The question for NbAlAs2Cl2 (P2/m) is this: at which pressure does its lattice parameter b come to 2.99 Å, within 0.01 Å? Calculations with r2SCAN+D3(BJ) in VASP 6.6.1 will tell us. The only settings at which we can run the calculation are 0, 2, 4 and 8 GPa.

Our first run is made at 0 GPa and returns 3.02 Å. We know that pressure usually shortens the lattice parameters. With the current value too high, this points us toward 4 GPa, and the run there gives 2.97 Å. The straight line through the two most recent runs crosses the target at about 2.4 GPa. Taking the closest available setting, 2 GPa, we find 2.99 Å. That falls within the tolerance, so no further runs are needed, and the search is complete after three runs.